### Worked solution: a target Young's modulus among crystals that contain palladium

I want to find, among 9 crystals that contain palladium, one with a Young's modulus of 216.20 GPa within 3.00 GPa. Each candidate is calculated separately with MACE-MPA-0 in MACE 0.3.16. I start from the volumes per atom found in earlier calculations, listed here for each candidate.

| candidate | volume per atom (Å³) |
|---|---|
| PdPtSi4 (Fdd2) | 16.21 |
| Ga2Pd3Pt3 (Fmmm) | 15.31 |
| MnFe2Ni6Pd3 (Pm) | 12.57 |
| TiPdPt2 (P4mm) | 15.47 |
| Pd3Pt2 (C2/m) | 15.48 |
| Fe3Co3NiPd2 (P31m) | 12.49 |
| MnNi9PdPt (P4mm) | 11.93 |
| GaPd5P (P4/mmm) | 15.15 |
| Pd3PtSiGe3 (Pm) | 16.12 |

In earlier results for crystals that contain palladium, the Young's modulus is mostly lower when the volume per atom is larger. This tells me which candidate to try.

My first choice is MnNi9PdPt, which gives 235.80 GPa. The value is too high, so the next candidate is MnFe2Ni6Pd3, with a larger volume per atom of 12.57 Å³. It yields 214.92 GPa. With this I have found the crystal for the target of 216.20 GPa after two runs.